# Finding a match for a specified elastic constant C12 among crystals of four elements

To find a crystal among 10 crystals of four elements whose elastic constant C12 equals 47.5 GPa within 5.0 GPa, we calculated the elastic constant C12 candidate by candidate using LDA in the unnamed code.

For each candidate, the mean nearest-neighbour distance obtained in earlier calculations is given in the table below.

| candidate | mean nearest-neighbour distance (Å) |
|---|---|
| BaBiAsO6 (P312) | 1.963 |
| Cd6TeSe3S2 (P3m1) | 2.562 |
| Sc2CdSnO6 (P-6m2) | 2.025 |
| Mg8SiGe2Sn (I4/mmm) | 2.737 |
| CaHfNi2C2 (P-4m2) | 1.982 |
| La2MnFeO6 (Fm-3m) | 2.041 |
| Mg3Zn2CdSe6 (P3m1) | 2.482 |
| Sr2TiBiO6 (P4/mmm) | 2.140 |
| TiTaNbC3 (P3m1) | 2.176 |
| Na2TaNbO6 (P4/mmm) | 2.117 |

Earlier results for crystals of four elements link a larger mean nearest-neighbour distance to a lower elastic constant C12 in most cases, and this tendency served as a guide in choosing among them.

For the first candidate, La2MnFeO6, we obtain an elastic constant C12 of 96.9 GPa. This is above the target, so we turned to a crystal with a larger mean nearest-neighbour distance, namely TiTaNbC3 (2.176 Å), which gives 158.8 GPa. Against the rule of thumb, TiTaNbC3 yields a value further from the target, so the mean nearest-neighbour distance alone cannot account for the trend. We continued with the candidates still left. As the value lies above the target, the search continued with Mg8SiGe2Sn, which has a larger mean nearest-neighbour distance of 2.737 Å and gives 27.1 GPa. Going by a linear estimate through the last two results, the target lies at a mean nearest-neighbour distance near 2.650 Å. Among the remaining crystals, Cd6TeSe3S2 is closest with 2.562 Å, and it gives 49.5 GPa. Its value matches the target of 47.5 GPa within the tolerance, so this is the crystal that was sought.